Which crystal has a maximum gap near the Fermi level of 5.1 eV, within 0.1 eV? There are 9 gallium-doped crystals to choose from. We calculate the maximum gap near the Fermi level for one at a time, with PBE in VASP 6.6.1.

Earlier calculations give the change in volume per atom of each candidate. They are listed below.

```
candidate,crystal structure,defect,change in volume (%)
HfGeO4,P6_3mc,"Ga-doped, cell of 36 atoms",1.278
TiSnO4,I-4m2,"Ga-doped, cell of 30 atoms",-1.418
MgZn3O4,P-4m2,"Ga-doped, cell of 32 atoms",0.635
ZnSiN2,R3m,"Ga-doped, cell of 28 atoms",0.532
Sr2TiSnO6,I4/m,"Ga-doped, cell of 40 atoms",-1.073
NaYC2O6,C2,"Ga-doped, cell of 30 atoms",5.509
SiO2,C2/c,"Ga-doped, cell of 36 atoms",3.277
LaTi2TaO8,I-4m2,"Ga-doped, cell of 36 atoms",-0.316
HgTe,P3_221,"Ga-doped, cell of 24 atoms",-2.708
```

Earlier results for gallium-doped crystals show that those with a larger change in volume per atom mostly have a larger maximum gap near the Fermi level. We use this to choose the next candidate. Start with Ga-doped LaTi2TaO8. Its maximum gap near the Fermi level is 2.7 eV. Too low. We move to a larger change in volume per atom and choose Ga-doped SiO2 (3.277 %). This gives 5.1 eV. So this is the crystal we wanted. The search took two runs.